The band gap of MgO (P4_2/mnm) is to be brought to 3.48 eV (tolerance 0.02 eV) by varying the pressure. Each run uses PBEsol in the unnamed code. Available settings for the runs: -2, -1, 0, 0.3, 0.7, 1.5, 3, 5, 7.5 and 10 GPa. No other values can be run.

The first calculation, at −1 GPa, yields 3.32 eV. The value is below the target, and the direction is not yet known. Second run at 1.5 GPa gives 3.41 eV. From a linear estimate through the last two points, the target lies at about 3.44 GPa. The nearest setting available is 3 GPa, which gives 3.47 eV. That meets the target 3.48 eV within tolerance. Search stopped after three runs.